### Adjusting the biaxial strain in the (010) plane to reach a wanted maximum atomic spin moment in LaFeO3 (Pnma)

The task is to find the biaxial strain in the (010) plane that brings the maximum atomic spin moment of LaFeO3 (Pnma) to 2.673 μB, within 0.006 μB. Each run is a calculation with PBEsol in VASP. Only the settings 0, +0.75, +1.5 and +2.25 % are available for the calculations.

A first calculation at 0 % yields 2.562 μB. A first result below the target at the outermost setting leaves only one direction open. The search therefore turns to +1.5 % and finds 2.604 μB. We are closer, but still short of the target. We push on to +2.25 % and get 2.675 μB. At +2.25 % we obtain 2.675 μB. This lies within the tolerance, so the answer is +2.25 %. The search used three runs.